### Looking through crystals that contain aluminium for a given minimum direct gap

The question is which of 11 crystals that contain aluminium has a minimum direct gap of 3.2 eV, within 0.1 eV. We calculate the minimum direct gap with HSE06+D3(BJ) in VASP 6.6.1, one candidate at a time. Just so it's clear, the relaxation of the structures was done earlier, with r2SCAN+D3(BJ).

We start with the mean atomic mass, which is known for all of them.

```
candidate        mean atomic mass (u)
AlTe (R-3m)                      77.3
Al2TeSe (R3m)                    65.1
Al2SeS (R3m)                     41.2
AlSe (R3m)                       53.0
AlGeTe3 (P-31m)                  96.5
AlSnTe3 (P-31m)                 105.7
AlSe (P6_3mc)                    53.0
AlBAsN (Amm2)                    31.7
AlSe (P-6m2)                     53.0
AlIn7Se8 (Cm)                    91.4
AlH2N (P3m1)                     10.8
```

We can lean on what is known for crystals that contain aluminium. There, those with a higher mean atomic mass have mostly shown a smaller minimum direct gap, and this guides the choice. For the first run we take AlIn7Se8 and get 1.4 eV. The result is below the target, so we pick a crystal with a lower mean atomic mass, namely AlSe (R3m) at 53.0 u, and get 3.0 eV. We're under the target, so the next candidate should have a lower mean atomic mass. Al2SeS has 41.2 u, and it comes out at 3.3 eV. Since the result is within the tolerance of the target value, this is the crystal we wanted.